The aim was to find the share of Ge replaced by Si that brings the mean nearest-neighbour distance of BaGeO3 (P2_12_12_1) to 1.942 Å, within 0.005 Å. The calculations used MACE-MPA-0 in MACE. The calculations are limited to 0, 25, 50, 75 and 100 %.

The first run, at 100 %, gave 1.838 Å. At the end of the range, the first run fell short of the target. This leaves only settings on one side as candidates. We therefore turn to 50 %. It gives 1.878 Å. The direction was right, but the step too small. We therefore continued to 0 % and obtained 1.945 Å. This meets the tolerance. In total, the search required three runs. Interpolating between the runs, exactly 1.942 Å would be reached at about 2.2 %.

All runs are collected in the following table in chronological order.

```
share replaced (%),mean nearest-neighbour distance (Å)
100,1.838
50,1.878
0,1.945
```